The minimum direct gap of BeO (wurtzite) depends on the pressure. We look for the pressure that gives 10.17 eV, within 0.05 eV. For this we run HSE03 calculations in VASP. These calculations start from structures relaxed with PBEsol. Only a fixed set of settings is available. These are 0, 5, 10 and 20 GPa.

We start at 0 GPa. The result is 9.25 eV. The first run used the setting at one end of the range, and its result was too low. Only settings on one side of it are left. The next run uses 5 GPa. It gives 9.50 eV. A straight line through the last two runs reaches the target at about 18.4 GPa. The nearest available setting is 20 GPa. It gives 10.16 eV. The tolerance is met. The search took three runs in total.

Here are all of these runs in one table. The first row is the earliest run.

| pressure (GPa) | minimum direct gap (eV) |
|---|---|
| 0 | 9.25 |
| 5 | 9.50 |
| 20 | 10.16 |